**Which of the crystals of space group P1 has the wanted band gap**

Out of 11 crystals of space group P1, I wanted one whose band gap came to 1.355 eV within 0.100 eV. I ran r2SCAN calculations in VASP, one candidate after another.

Earlier calculations had given the volume per atom for every candidate, listed below.

```
candidate,volume per atom (Å³)
Zn2Ag4Si2S5O3,17.8
MgZnCd2Se4,26.6
Cd4TeSeS2,28.5
Mg3ZnSi2Sn2O12,11.1
Si5Ge7N16,11.5
BeAg2SiS4,19.2
Hg2GeSnBi3P,32.5
Hg2GeSnSb3P,30.6
Si5C7,9.3
Hg2GeSnAs3P,26.2
TiGe2S2O4,17.8
```

In earlier results for crystals of space group P1, the band gap was mostly smaller when the volume per atom was larger, which I used to pick the next candidate.

The search began with Mg3ZnSi2Sn2O12, for which I got 2.936 eV. That was too high, so I took a crystal with a larger volume per atom next: Zn2Ag4Si2S5O3, with a volume per atom of 17.8 Å³. It gave 1.328 eV. The result was within the tolerance, so the search among the crystals ended here after two runs.